Calculations with r2SCAN in the unnamed code were used to find the isotropic strain at which TiAl (P4/mmm) has a pressure of 10.5 GPa, within 0.6 GPa. No setting other than -3, -2.5, -2, -1.5, -1 and -0.5 % is accessible to the calculations.

The first run, at -0.5 %, gave 1.9 GPa.

So far the result is too low. It is known that compressing the lattice raises the pressure. The search therefore moves to -2 %. There the value is 8.2 GPa.

A straight line through the last two runs reaches the target at about -2.55 %. The nearest available setting is -2.5 %, which gave 10.6 GPa.

This meets the tolerance. In total, the search required three runs.